This section determines, by PET-OMAD-S calculations in UPET, the strain along [11-20] under uniaxial stress that brings the density of TiSi3C4 (P3m1) to 3.503 g/cm³ with a tolerance of 0.005 g/cm³. Calculations can be run only at the following settings: -4.5, -3, -1.5 and 0 %.

At 0 %, the starting point, the result is 3.403 g/cm³.

The value so far is too low. Since stretching a crystal usually lowers its density, the next setting lies on the side this indicates, and -3 % gives 3.467 g/cm³.

A straight line through the last two runs reaches the target at about -4.7 %. The nearest available setting is -4.5 %, which gives 3.502 g/cm³.

This is within tolerance of the target, so the search ends here.

For reference, the runs are summarised below in the sequence in which they were made.

| strain (%) | density (g/cm³) |
|---|---|
| 0 | 3.403 |
| -3 | 3.467 |
| -4.5 | 3.502 |